Which of 10 crystals that contain cobalt has a mean nearest-neighbour distance of 2.108 Å, within 0.020 Å? To answer this, the mean nearest-neighbour distance of one candidate after another is calculated with SevenNet-l3i5 in SevenNet 0.13.0. The mean atomic mass is already known for each candidate and is listed in the following table.

| candidate | structure | mean atomic mass (u) |
|---|---|---|
| Co6PdIr | Pmm2 | 81.5 |
| ScCoTe | P4_2/mmc | 77.2 |
| Co2Ni2Pt | R3m | 86.1 |
| V2MnCo | P4/mmm | 53.9 |
| Co2Si | P6_3/mmc | 48.7 |
| MnCoN2 | R3m | 35.5 |
| Ta2Co9W | P-3m1 | 89.7 |
| Sr2MnCoO6 | Fm-3m | 38.5 |
| NaCoO2 | R-3m | 28.5 |
| Co2Cu | I4/mmm | 60.5 |

Earlier results for crystals that contain cobalt show that those with a higher mean atomic mass mostly have a larger mean nearest-neighbour distance. This trend guides the choice of the next candidate.

For NaCoO2, the first candidate, the result is 2.064 Å. To raise the value toward the target, we move to a higher mean atomic mass with MnCoN2, whose mean atomic mass is 35.5 u. Its result is 1.808 Å. The calculation for MnCoN2 did not follow the rule of thumb, as its result lies further from the target. The mean atomic mass is thus only a rough guide, and the search proceeds. Since the last result is too low, Co2Cu is chosen next for its higher mean atomic mass of 60.5 u. The calculation gives 2.451 Å. A straight line through the last two results puts the target at a mean atomic mass of about 47.2 u. Of the crystals left, Co2Si comes nearest (48.7 u), and it gives 2.319 Å. Since the last result is too high, Sr2MnCoO6 is chosen next for its lower mean atomic mass of 38.5 u. The calculation gives 2.103 Å. The result falls within the tolerance, so this crystal is the one sought, found after five runs.